Looking through crystals that contain strontium for the right effective hole mass

Using Quantum ESPRESSO with LDA, I went through 9 crystals that contain strontium one at a time to find one with an effective hole mass of 2.575 mₑ, within 0.070 mₑ.

From earlier calculations, the minimum direct gap of each candidate is already known:

| candidate | structure | minimum direct gap (eV) |
|---|---|---|
| SrSe | rock salt | 2.49 |
| Sr3Ca2O5 | C2/m | 3.30 |
| Sr3P2O8 | R-3m | 5.95 |
| SrLi2GeS4 | I-42m | 1.85 |
| Sr3CaO8 | R-3 | 3.04 |
| BaSrZrTiO6 | Pmmm | 2.43 |
| Sr2CaF6 | P-3m1 | 7.03 |
| Sr2HfTiO6 | P4/m | 2.70 |
| Sr2TiSnO6 | P4mm | 3.29 |

The choice leans on earlier results for crystals that contain strontium, where a larger minimum direct gap has mostly meant a larger effective hole mass.

Starting with Sr2TiSnO6, the calculated effective hole mass is 1.088 mₑ. The result is below the target, so the next candidate should have a larger minimum direct gap. Sr3P2O8 has 5.95 eV and comes out at 1.834 mₑ. Too low. Going to a larger minimum direct gap, I picked Sr2CaF6 (7.03 eV), which gives 2.975 mₑ. Nothing found after three runs. The goal was 2.575 mₑ, and the results point to a minimum direct gap somewhere between 5.95 eV and 7.03 eV. No candidate left to try sits in that range. The nearest value came from Sr2CaF6, with 2.975 mₑ.